For YAl3 (R-3m), the pressure is sought that gives a density of 3.65 g/cm³, with a tolerance of 0.02 g/cm³. All runs use PBEsol in the unnamed plane-wave code. Only the settings -2, -1, 0, 0.3, 0.7, 1.5, 3 and 10 GPa are available for the calculations.

Run 1, at 0 GPa, gives 3.71 g/cm³. The current result is too high. It is known that pressure raises the density, so the search moves to -2 GPa, where the value is 3.61 g/cm³.

Drawing a straight line through the two latest results puts the target near -1.20 GPa, so the next run is at -1 GPa. It gives 3.66 g/cm³. This is within the tolerance, and the search ends.

The table below records every run in the sequence in which it was made.

| pressure (GPa) | density (g/cm³) |
|---|---|
| 0 | 3.71 |
| -2 | 3.61 |
| -1 | 3.66 |